We searched among 9 crystals of four elements for one with a band gap of 2.9 eV, within 0.1 eV, calculating the band gap of one candidate at a time with PBEsol in VASP.

The table below lists the mean nearest-neighbour distance of each candidate, taken from earlier calculations.

```
candidate   structure  mean nearest-neighbour distance (Å)
MnCd2Te2Se       Imm2                                2.671
GaSnBO4          Pnma                                1.654
CaHf2PbO6        P4mm                                2.112
Na3LiV4O12         C2                                1.802
HgSnPbSe3        P3m1                                2.928
Zr2NbGeO8       P-4m2                                2.000
Zn6BeHgS8        P3m1                                2.289
MgIn2SnAs4       Aem2                                2.608
TaSi2BiO8       I-4m2                                1.738
```

For crystals of four elements, earlier results indicated that a larger mean nearest-neighbour distance mostly went with a smaller band gap. We used this to choose among the candidates.

We began with HgSnPbSe3 and obtained 0.0 eV. The last value fell short of the target, so Zr2NbGeO8, with its smaller mean nearest-neighbour distance of 2.000 Å, was calculated next, giving 0.0 eV. The value lay below the target, so the search moved to a smaller mean nearest-neighbour distance. For GaSnBO4, with 1.654 Å, the calculation gave 2.9 eV. This crystal met the target within the tolerance, and the search ended after three runs.